Which of the crystals that contain silicon meets a minimum direct gap target

Question: which of 14 crystals that contain silicon has a minimum direct gap of 5.296 eV, within 0.300 eV? The minimum direct gap is calculated for one candidate at a time with mBJ in VASP. All structures had been relaxed with PBE prior to the calculations. The table gives the known mean atomic mass of each candidate.

<table>
<tr><th>candidate</th><th>mean atomic mass (u)</th></tr>
<tr><td>HfSiO4 (F-43m)</td><td>45.1</td></tr>
<tr><td>SiGeN2O (Cc)</td><td>28.9</td></tr>
<tr><td>SiGeS4 (I-4)</td><td>38.2</td></tr>
<tr><td>Mg4Zr2SiSnN8 (P1)</td><td>33.7</td></tr>
<tr><td>SiGeSn2O8 (C2/m)</td><td>38.8</td></tr>
<tr><td>MgZnSi2O6 (R3)</td><td>24.2</td></tr>
<tr><td>Si2Ge (Cm)</td><td>42.9</td></tr>
<tr><td>LuScSi2O7 (C2)</td><td>35.3</td></tr>
<tr><td>Ge2SiN4 (R3m)</td><td>32.8</td></tr>
<tr><td>Si2Ge3SnN8 (Pm)</td><td>36.1</td></tr>
<tr><td>TiSiN2O (Cm)</td><td>24.0</td></tr>
<tr><td>SiO2 (P3_121)</td><td>20.0</td></tr>
<tr><td>La3Si2N3O4 (Immm)</td><td>48.2</td></tr>
<tr><td>Hg3SiO5 (P4/nmm)</td><td>78.9</td></tr>
</table>

For crystals that contain silicon, mean atomic mass and minimum direct gap have mostly moved in opposite directions in earlier results: a higher mean atomic mass, a smaller minimum direct gap. Candidates are picked accordingly.

Starting with SiO2, the minimum direct gap comes out as 8.499 eV. Since the value is above the target, SiGeSn2O8 follows, with its higher mean atomic mass of 38.8 u. It gives 2.689 eV. A linear estimate through the last two points gives a mean atomic mass of about 30.4 u. Candidate SiGeN2O (28.9 u) is nearest and gives 5.312 eV. With 5.312 eV, SiGeN2O meets the target. Runs made: three runs.